Picking one of the crystals of two elements by its bulk modulus

The question here is which of 12 crystals of two elements has a bulk modulus of 101.7 GPa, within 3.0 GPa, where the bulk modulus is calculated with optB88-vdW in SIESTA 5.4.2 one candidate at a time. We start from the mean nearest-neighbour distance of each candidate, which earlier calculations provide, as shown in the following table.

\begin{tabular}{lr}
\hline
candidate & mean nearest-neighbour distance (Å) \\
\hline
LaMg (CsCl type) & 3.42 \\
CdS (zinc blende) & 2.57 \\
TiS2 (P6\_3mc) & 2.44 \\
CdSe (zinc blende) & 2.68 \\
PtSe2 (CdI2 type) & 2.57 \\
Ag3Bi (Cu3Au type) & 3.11 \\
CdTe (zinc blende) & 2.86 \\
GaSb (zinc blende) & 2.71 \\
CdO (zinc blende) & 2.22 \\
TiS3 (P2\_1/m) & 2.29 \\
LiBi (P4/mmm) & 3.20 \\
HfO2 (P4\_2/nmc) & 2.07 \\
\hline
\end{tabular}

Since earlier results for crystals of two elements show that those with a larger mean nearest-neighbour distance mostly have a lower bulk modulus, we let the mean nearest-neighbour distance guide which candidate comes next.

A first calculation for HfO2 gives a bulk modulus of 185.8 GPa.

The target lies below this value. The next crystal should have a larger mean nearest-neighbour distance, and CdTe, at 2.86 Å, is chosen. Its result is 42.5 GPa.

Because the result is too low, we choose TiS3 next, whose mean nearest-neighbour distance of 2.29 Å is smaller. Its value is 46.1 GPa.

Below target. The next choice is CdO, with a smaller mean nearest-neighbour distance of 2.22 Å. Its result is 101.1 GPa.

Since the result agrees with the target value, 101.7 GPa, within the tolerance, this is the crystal we wanted.